The aim is to find the pressure at which BAs (zinc blende) has a volume per atom of 12.38 Å³ to within 0.06 Å³. Each run is a PBEsol calculation in Quantum ESPRESSO. The accessible settings are limited to 0, 4, 8, 12 and 16 GPa.

A first calculation at 0 GPa returns 13.55 Å³.

Because pressure lowers the volume per atom, a value that is too high points to 4 GPa as the next setting. That run gives 13.19 Å³.

A straight line through the last two results puts the target near 13.0 GPa. We run the nearest available setting, 12 GPa, and get 12.59 Å³.

A linear estimate from the last two points gives about 14.8 GPa. The closest setting available, 16 GPa, gives 12.34 Å³.

The search ends at 16 GPa, which gives 12.34 Å³ and so meets the target.